At which pressure does PbZrO3 (cubic perovskite) attain a volume per atom of 14.65 Å³, within 0.05 Å³? PBE calculations in Quantum ESPRESSO address this. Runs are available at 0, 4, 8 and 12 GPa and at no intermediate values.

The first run, at 4 GPa, gives 14.30 Å³. The value so far is too low. Since pressure lowers the volume per atom, the next run uses 0 GPa and gives 14.65 Å³. Since this matches the target of 14.65 Å³ within the tolerance, no further runs are needed.